## Screening crystals that contain indium by Debye temperature

I searched 11 crystals that contain indium for a Debye temperature of 213 K, allowing 10 K. The calculations were made with PBEsol in the unnamed code, one candidate after another.

From earlier calculations, the mean nearest-neighbour distance of every candidate is already known. The values are as follows.

| candidate | mean nearest-neighbour distance (Å) |
|---|---|
| In2SeS (P4/mmm) | 2.836 |
| YSc2In2N5 (Imm2) | 2.267 |
| ZnInAsTe (R3m) | 2.528 |
| Al3GaIn2N6 (P3m1) | 1.936 |
| Ca2In2O5 (Pmm2) | 2.075 |
| Ga4In2Sb3As3 (P3m1) | 2.539 |
| In4SbAsP2 (Cm) | 2.589 |
| ZnIn2O4 (spinel) | 2.066 |
| YSc2In2N5 (C2/m) | 2.263 |
| ScInN2 (Cm) | 2.105 |
| La4InTe3 (I4/mmm) | 3.203 |

Among crystals that contain indium, a larger mean nearest-neighbour distance has mostly gone together with a lower Debye temperature in earlier results, and this guided the search.

The first candidate was ZnInAsTe, for which the Debye temperature came out as 228 K. As the value was too high, I moved to In4SbAsP2, whose mean nearest-neighbour distance of 2.589 Å is larger. It gave 244 K. Against the rule of thumb, In4SbAsP2 took the value away from the target, which shows that the mean nearest-neighbour distance is not all that counts. The search continued from there. To bring the value down, the next crystal needed a larger mean nearest-neighbour distance. I took In2SeS, with 2.836 Å, and the result was 216 K. This is the crystal sought. The search took three runs in total.